## Finding the biaxial strain in the (010) plane at which Sb4Te5Se (Cm) reaches a given minimum direct gap

At which biaxial strain in the (010) plane does Sb4Te5Se (Cm) have a minimum direct gap of 0.404 eV, within 0.005 eV? The calculations below, done with HSE06 in VASP 6.6.1, answer this. These values rest on structures relaxed with r2SCAN+D3(BJ). Settings other than -1, -0.5, 0, +0.5 and +1 % cannot be run.

The first setting is −0.5 %. The result is 0.333 eV. This is below the target, and the direction is not yet known. A second run at 0 % gives 0.362 eV.

A straight line through the last two runs reaches the target at about +0.72 %. The nearest available setting is +0.5 %, which gives 0.386 eV. The linear estimate from the last two runs is about +0.88 %. The closest setting available is +1 %, giving 0.405 eV. That is close enough to 0.404 eV, so no further runs are needed.